**Finding the right formation energy among crystals that contain tantalum**

Looking for a formation energy of -2.25 eV/atom within 0.09 eV/atom among 15 crystals that contain tantalum, calculating one candidate at a time with PBE in Quantum ESPRESSO.

Known mean atomic mass values for the candidates:

| candidate | structure | mean atomic mass (u) |
|---|---|---|
| TaAl2Pt | I4/mmm | 107.5 |
| ZrTa5C6 | P-3m1 | 89.0 |
| Sc2TaNbO8 | P2 | 41.0 |
| TaCo5IrMo | Amm2 | 95.5 |
| TaNbSi | P3m1 | 100.6 |
| Ta2S5 | Cmmm | 74.6 |
| TiTaAlMo | F-43m | 87.9 |
| Ta4Nb2N3 | C2/m | 105.7 |
| TaGaO4 | Cmc2_1 | 52.4 |
| ScTaPb2S6 | Pmma | 83.3 |
| TaNbAg2O6 | R-3 | 58.6 |
| TaNbV2O8 | C2/m | 42.0 |
| TiTaSi2 | Immm | 71.2 |
| Na3LiTa2Nb2O12 | Cm | 40.8 |
| LiTa2AuO6 | R3 | 66.2 |

For crystals that contain tantalum, past results show mean atomic mass and formation energy mostly rising together: a higher mean atomic mass, a higher formation energy. That steers the search.

Starting with ScTaPb2S6: -0.94 eV/atom. Since the value exceeds the target, the next candidate is TaNbAg2O6, whose mean atomic mass is lower at 58.6 u. Its result is -1.91 eV/atom. Going by a linear estimate, the target sits at a mean atomic mass of about 49.9 u. We ran TaGaO4 (52.4 u), the closest left, and got -2.24 eV/atom. So this crystal is the one the search was after. Done after three runs.